Ionisation energy among films with (010) faces

We search 12 films with (010) faces for an ionisation energy of 4.7 eV, within 0.1 eV. The calculations use PBEsol in VASP. One candidate is done at a time.

We start from known values. Earlier calculations give the following mean nearest-neighbour distance for the candidates:

| candidate | crystal structure | film | mean nearest-neighbour distance (Å) |
|---|---|---|---|
| SiGeO4(010) | Cmmm | 12.3 Å | 1.7973 |
| Mg2ZnHgSe4(010) | Cm | 6.3 Å | 2.4819 |
| Al2GaSb3(010) | Imm2 | 19.6 Å | 2.6559 |
| ZrGeO4(010) | Cmmm | 6.7 Å | 1.9101 |
| Ga4InSb4P(010) | Cm | 6.4 Å | 2.5496 |
| TiSnO4(010) | Cmmm | 6.7 Å | 1.9452 |
| Zn2SeS(010) | Pmc2_1 | 20.2 Å | 2.3430 |
| MgGeAs2(010) | Pna2_1 | 8.4 Å | 2.4377 |
| Al4GaAsP4(010) | Cm | 5.8 Å | 2.3512 |
| TaAlO4(010) | Pbcn | 5.6 Å | 1.8022 |
| Sn2Pb3Te3Se2(010) | Imm2 | 9.4 Å | 2.9895 |
| GaIn3As2P2(010) | Cm | 6.2 Å | 2.4723 |

In films with (010) faces, the ionisation energy is mostly lower where the mean nearest-neighbour distance is larger. Earlier results show this, and we use it to choose.

1. The first candidate is Sn2Pb3Te3Se2(010). Its ionisation energy comes out at 4.2 eV.
2. The last result is too low. So a crystal with a smaller mean nearest-neighbour distance is next: Al2GaSb3(010), with 2.6559 Å. It gives 4.7 eV.

The result is within the tolerance. The search ends with this crystal.